## Screening films with (100) faces for a specified ionisation energy

Using HSE06@PBE in GPAW 26.7.0, we calculate the ionisation energy of 11 films with (100) faces one after the other until one reaches 8.61 eV within 0.10 eV. We take the crystal structures from relaxations carried out beforehand with PBE. The table below lists the band gap for every candidate, taken from earlier calculations.

```
candidate	crystal structure	film	band gap (eV)
MgGeN2(100)	Pna2_1	11.1 Å	2.49
LiGeBO4(100)	I-4	11.4 Å	5.19
Al5P4N(100)	Imm2	7.5 Å	2.26
Si5Ge2C(100)	I-4	13.2 Å	0.87
GeO2(100)	rutile	4.5 Å	4.14
ZnSnO3(100)	C2/m	18.9 Å	2.29
LiSiNO(100)	Pca2_1	13.1 Å	5.07
CsLiTeO4(100)	I-4	6.0 Å	4.92
LiBeP(100)	P4/nmm	9.0 Å	2.02
Mg2Zn2ClF7(100)	–	13 Å, Cl at the surface	2.82
Ga4In2AsP4N(100)	–	8 Å, N at the surface	1.62
```

Among films with (100) faces, a larger band gap mostly goes with a higher ionisation energy, as earlier results show. The search uses this relation to choose its candidates. For Al5P4N(100), our first candidate, the calculation yields 6.15 eV. Since the result falls short of the target, the next candidate has a larger band gap. We take CsLiTeO4(100) (4.92 eV) and find 7.66 eV. Too low a value calls for a larger band gap. With 5.19 eV, LiGeBO4(100) fits, and its calculation yields 8.59 eV. Here the result agrees with the target of 8.61 eV, which identifies this crystal as the one sought.